The task is to find a crystal with a lattice thermal conductivity at 300 K of 43.9 W/(m K), within 1.0 W/(m K). There are 12 crystals of space group R3m to choose from. We calculate them one by one with PET-OMAD-S in UPET. Earlier calculations give the Debye temperature of each candidate. The table below lists them.

```
candidate    elastic Debye temperature (K)
Zn2TeS                                 258
Ga2In5Sb7                              201
AlGa2In2As5                            275
GaAlP2                                 423
Al5Sb4As                               291
GaInN2                                 450
Al3In2As2P3                            338
AlIn4As5                               246
Ga2In5N7                               400
AlGa3InP5                              380
Si3Sn                                  359
Cd2TeS                                 170
```

Among crystals of space group R3m, a higher Debye temperature mostly goes with a higher lattice thermal conductivity at 300 K. Earlier results show this. It guides our choice.

The search begins with GaInN2, which gives 64.1 W/(m K).

The value is above the target. Next comes Si3Sn, whose Debye temperature is lower at 359 K. The result is 35.4 W/(m K).

Linear estimate puts the Debye temperature at about 386 K, so AlGa3InP5 (380 K) is next. It gives 29.4 W/(m K).

The rule of thumb did not work for AlGa3InP5. Its result lies further from the target. The Debye temperature is only part of the story. We go on. To raise the value, the search moves to a higher Debye temperature and takes GaAlP2 (423 K), which gives 44.5 W/(m K).

This is the crystal we want. It took four runs to find it.